This study searches 12 crystals that contain aluminium for an elastic constant C44 of 116 GPa within 3 GPa. Each candidate is evaluated in turn with SevenNet-l3i5+D3(BJ) as implemented in SevenNet.

The table below gives the formation energy of each candidate, taken from previous calculations.

| candidate | structure | formation energy (eV/atom) |
|---|---|---|
| Al5As3P2 | R3m | −0.50 |
| Al4As3P | P3m1 | −0.47 |
| Y2ScAlN4 | P-42m | −1.48 |
| AlNO4 | I-4 | −1.07 |
| AlInO3 | R3c | −2.33 |
| AlInO3 | R3m | −2.34 |
| LaScAl2O6 | P-3m1 | −3.19 |
| Al2Ga6TeSe7 | P3m1 | −0.54 |
| ScAl5N6 | R3 | −1.56 |
| RbHf2AlS6 | P4/mmm | −1.34 |
| AlInCu2Te4 | I-4 | −0.23 |
| Al4In4Sb4As3P | R3m | −0.17 |

Earlier results for crystals that contain aluminium indicate that those with a higher formation energy mostly have a lower elastic constant C44, and this trend guides the choice of candidates. For the first candidate, ScAl5N6, the calculated elastic constant C44 is 102 GPa. As this falls short of the target, a crystal with a lower formation energy is chosen next: AlInO3 (R3c), with −2.33 eV/atom, which gives 90 GPa. Contrary to expectation, AlInO3 (R3c) takes the result further from the target. The formation energy is thus not all that matters, and the search proceeds. With the value too low, a lower formation energy is sought, and LaScAl2O6 (−3.19 eV/atom) is selected. It returns 117 GPa. This crystal therefore meets the criterion of 116 GPa, and the search concludes after three runs.